# Searching crystals that contain magnesium for a wanted density

Among 13 crystals that contain magnesium, we look for a density of 13.37 g/cm³. A deviation of up to 0.20 g/cm³ is accepted. Candidates are calculated one by one with r2SCAN, using the unnamed code. We already have the mean atomic mass for all candidates. They are listed here.

```
candidate           mean atomic mass (u)
MgTi (CsCl type)                      36
MgSi2SnO7 (C2)                        28
Mg3Zn2O5 (C2/m)                       28
MgGa3 (Cu3Au type)                    58
Ca2MgHg3O6 (C2/m)                     67
Mg4Zn3NiO8 (P3m1)                     30
MgAl3B8 (C2/m)                        16
MgS (P4_2/mnm)                        28
Mg2SnO4 (Pbam)                        33
CaMg2S3 (P-3m1)                       31
MgWSe4 (P2/c)                         87
MgNbPt2 (P4/mmm)                     127
MgZn6CdO8 (Cm)                        41
```

Earlier results for crystals that contain magnesium give a useful rule. A higher mean atomic mass mostly comes with a higher density. So the mean atomic mass guides the choice.

The first candidate is MgGa3. Its density comes out at 5.46 g/cm³. Too low. We move to a higher mean atomic mass and pick MgWSe4, whose mean atomic mass is 87 u. This gives 6.11 g/cm³. This is too low. So the next crystal should have a higher mean atomic mass. We take MgNbPt2, with mean atomic mass 127 u. It gives 13.31 g/cm³. That matches the target. The search stops here.